The maximum zone-centre phonon frequency without LO shift of GaAlN2 (R3m) depends on the biaxial strain in the (11-20) plane. Runs with PET-MAD-S 1.6 in UPET are used to find where it comes to 688 cm⁻¹, within 2 cm⁻¹. Runs can only be done at 0, +1, +2 and +3 %. Nothing in between is available.

We start at 0 % and obtain 721 cm⁻¹.

With the first run at an extreme setting giving too high a value, there was only one way to go, and +2 % was run next, giving 689 cm⁻¹. This lies within the tolerance, and the search ends.